The target is an ionisation energy of 7.889 eV, with a tolerance of 0.100 eV. We compute candidates from 11 films that contain germanium one after the other, using r2SCAN in the unnamed plane-wave code.

The table below lists the mean nearest-neighbour distance of each candidate from earlier calculations.

```
candidate        crystal structure    film  mean nearest-neighbour distance (Å)
GeN2(001)                     Pa-3   9.4 Å                                1.624
Ca2Ge3O8(110)                 C2/m  15.4 Å                                1.892
Zn2GeSnAs4(100)                I-4   5.7 Å                                2.432
LiGe2N3(110)                Cmc2_1   9.6 Å                                1.832
Sc2GeTe3Se(010)               Imm2   5.8 Å                                2.704
SrGeF6(110)                  Fm-3m   5.9 Å                                1.860
Al2Ga2GeO8(001)               C2/m  15.2 Å                                1.818
In2Ge2O7(110)                 C2/m  15.7 Å                                1.817
HfGeSe(100)                 P4/nmm  11.1 Å                                2.680
GeO2(10-11)                 P3_121  13.8 Å                                1.713
Cu2GeSe3(010)                   Cc  11.9 Å                                2.370
```

Among films that contain germanium, a larger mean nearest-neighbour distance has mostly gone together with a lower ionisation energy in earlier results, and the search makes use of this.

1. Candidate one is HfGeSe(100), which yields 4.462 eV.
2. Since the result is too low, we go to a smaller mean nearest-neighbour distance: In2Ge2O7(110), at 1.817 Å, gives 7.713 eV.
3. To raise the result, we pick GeO2(10-11), whose mean nearest-neighbour distance is smaller at 1.713 Å. The calculation gives 7.878 eV.

With its value inside the tolerance around the target of 7.889 eV, this crystal completes the search after three runs.